### Candidate search by Young's modulus across crystals that contain magnesium

Target: a Young's modulus of 50 GPa, within 6 GPa, among 8 crystals that contain magnesium. Each candidate is calculated in turn with PBE in VASP.

Earlier calculations give the formation energy for every candidate, as listed below.

| candidate | formation energy (eV/atom) |
|---|---|
| Mg3CdTe2Se2 (Cmm2) | -0.916 |
| BaMg2Sb2 (P-3m1) | -0.772 |
| MgGa2O4 (spinel) | -2.134 |
| Mg2TiSiO6 (R3) | -2.822 |
| Mg5Se3S2 (I-4m2) | -1.313 |
| MgZn3O4 (Pm-3m) | -1.653 |
| LiMgSb (half-Heusler) | -0.370 |
| Mg4CdSe5 (R3m) | -1.125 |

Within crystals that contain magnesium, the formation energy and the Young's modulus have tended to move in opposite directions: those with a higher formation energy mostly have a lower Young's modulus. This informs the choice.

A first calculation for MgZn3O4 returns 193 GPa. With the result too high, the search moves to LiMgSb, whose formation energy is -0.370 eV/atom, a higher value. It yields 46 GPa. This is the crystal the search was looking for, so it ends here.